Target: a mean nearest-neighbour distance of 1.98 Å, within 0.03 Å, among 13 crystals of space group I4mm. Candidates are computed one by one using PBEsol in VASP 6.6.1. Candidates and their mean atomic mass, known beforehand:

```
candidate    mean atomic mass (u)
Sr3TiMoO7                   43.22
AlAgSn                      84.52
Cs2AgBiIBr5                110.91
ScBiTeO2                    82.71
HfRuPb2O6                   79.00
LaScCoO4                    43.83
SrPd2AsP                    81.27
AlCuRu                      63.87
W2MoSi5Ge                   75.19
VW2Si3Ge3                   80.09
Ti3W2MoSi3                  76.83
SrTi2PbO6                   48.65
BaLaScO4                    55.03
```

Earlier results for crystals of space group I4mm show that those with a higher mean atomic mass mostly have a larger mean nearest-neighbour distance, which guides the choice.

We start with SrTi2PbO6, which gives 2.04 Å. Above the target, hence LaScCoO4 next, whose mean atomic mass of 43.83 u is lower. Result: 1.99 Å. The result is within tolerance, so this is the crystal sought, and the search ends after two runs.